### Target volume per atom for AlIn5P6 (Pm): search over biaxial strain in the (001) plane

At which biaxial strain in the (001) plane does the volume per atom of AlIn5P6 (Pm) come to 25.78 Å³, within 0.03 Å³? Calculations with PBE in VASP are used to answer this. Runs can be performed at -0.5, 0, +0.5 and +1 %, and at no other setting.

Starting at 0 %, the calculation returns 25.40 Å³.

It is known that stretching a crystal usually gives it more volume. As the value was too low, the search moved to +1 %, and the result was 25.78 Å³.

The result agrees with the target of 25.78 Å³ within the tolerance, so no further runs were made.